This report tracks a search: we vary the strain along [001] under uniaxial stress for GeSnO4 (Cmmm) until its density reaches 6.644 g/cm³ within 0.007 g/cm³, calculating with PET-MAD-S 1.6 in UPET 0.3.1. We restrict the search to -3, -1.5, 0, +1.5 and +3 %, since the setup allows runs at these settings only.

The first result is 6.614 g/cm³, at 0 %. The current value is too low, and stretching a crystal usually lowers its density. The next run therefore uses −3 % and returns 6.680 g/cm³. A linear estimate from the last two runs puts the target near −1.4 %. We run the nearest available setting, −1.5 %, and get 6.647 g/cm³. That meets the tolerance, and the search for 6.644 g/cm³ ends here.